The maximum atomic spin moment of Mn2AlB2 (Cmmm) depends on the pressure. Runs with LAK in VASP 6.6.1 are used to find where it comes to 2.39 μB, within 0.01 μB. All calculations start from structures that had been relaxed with PBEsol. Runs can only be done at 0, 2.5, 5 and 7.5 GPa. Nothing in between is available.

The first run, at 0 GPa, gives 2.48 μB.

With the first run at an extreme setting giving too high a value, there was only one way to go, and 5 GPa was run next, giving 2.39 μB.

That is close enough to the target of 2.39 μB, so the search stops here after two runs.